The question here is which strain along [001] under uniaxial stress gives Fe9CoPdPt (Pm) a uniaxial stress of 2.22 GPa, within 0.20 GPa. We calculate the uniaxial stress with PBEsol, using VASP 6.6.1. The calculations are possible at -1.6, -0.8, +0.8 and +1.6 % and at no other setting.

At −1.6 %, our first run yields −2.09 GPa. So far the result is too low. We know that more stretching needs more tensile stress. This points to +0.8 %, which yields 1.08 GPa. Drawing a straight line through the last two results, we place the target at about +1.66 %. At +1.6 %, the nearest setting we can use, the result is 2.13 GPa. This lies within the tolerance of the target, so the search ends after three runs.

To keep track of the steps, the table below sets out every run in the order in which it happens.

| strain (%) | uniaxial stress (GPa) |
|---|---|
| −1.6 | −2.09 |
| 0.8 | 1.08 |
| 1.6 | 2.13 |